We want to find the pressure at which ZnHgS2 (R3m) has a lattice parameter c of 19.20 Å, give or take 0.01 Å. The runs use Stillinger-Weber in LAMMPS. Calculations are possible at 0, 2, 4 and 6 GPa, and at no other settings.

At 0 GPa, the first calculation comes out at 19.33 Å.

So far the value is too high, and pressure usually shortens the lattice parameters. That points to 4 GPa as the next setting, and it gives 19.11 Å.

Drawing a straight line through the last two points puts the target near 2.4 GPa. We run at 2 GPa, the closest setting we can use, and get 19.20 Å.

This meets the target within the tolerance. The search took three runs in total.